Screening of crystals of space group Fm-3m for a target longitudinal speed of sound

Among 14 crystals of space group Fm-3m, a crystal with a longitudinal speed of sound of 3.719 km/s (tolerance 0.100 km/s) was sought. Each candidate was calculated in turn with PET-OMat-S in UPET 0.3.1.

The mean nearest-neighbour distance of each candidate was already known from earlier calculations and is listed below.

<table>
<tr><th>candidate</th><th>mean nearest-neighbour distance (Å)</th></tr>
<tr><td>AuPt7</td><td>2.82</td></tr>
<tr><td>Sr2PdWO6</td><td>2.15</td></tr>
<tr><td>Cs2PtCl6</td><td>2.66</td></tr>
<tr><td>Fe3Si</td><td>2.42</td></tr>
<tr><td>AgPt7</td><td>2.81</td></tr>
<tr><td>CuPt7</td><td>2.78</td></tr>
<tr><td>Ba2FeTeO6</td><td>2.18</td></tr>
<tr><td>Cs2NaBiF6</td><td>2.50</td></tr>
<tr><td>SrFeRu2O6</td><td>2.12</td></tr>
<tr><td>MnFeCo6</td><td>2.50</td></tr>
<tr><td>Cs2TlNiF6</td><td>2.32</td></tr>
<tr><td>Ba2TaAlO6</td><td>2.17</td></tr>
<tr><td>Cs2CuPbBr6</td><td>2.92</td></tr>
<tr><td>Ca6PbBiN2</td><td>2.66</td></tr>
</table>

The candidates were ordered using a trend found in earlier results for crystals of space group Fm-3m: those with a larger mean nearest-neighbour distance mostly had a lower longitudinal speed of sound.

The initial candidate, Ba2FeTeO6, yielded a longitudinal speed of sound of 4.901 km/s. To bring the value down, a larger mean nearest-neighbour distance was needed. Fe3Si, at 2.42 Å, was calculated and returned 6.544 km/s. The rule of thumb failed for Fe3Si, whose result moved further from the target. The mean nearest-neighbour distance was clearly not the only influence, and the search proceeded. To bring the value down, a larger mean nearest-neighbour distance was needed. Cs2CuPbBr6, at 2.92 Å, was calculated and returned 2.631 km/s. The last two results, joined by a straight line, indicated a mean nearest-neighbour distance of roughly 2.78 Å. The next candidate was CuPt7 (2.78 Å), giving 3.850 km/s. A straight line through the last two results put the target at a mean nearest-neighbour distance of about 2.80 Å. Of the remaining candidates, AgPt7 came nearest (2.81 Å) and gave 3.916 km/s. For AgPt7, the value went the wrong way despite the mean nearest-neighbour distance. Other factors evidently played a part, and the search went on. With the result too high, the search moved to a larger mean nearest-neighbour distance: AuPt7 (2.82 Å), which gave 3.784 km/s. The requirement was met, and no further crystals were examined.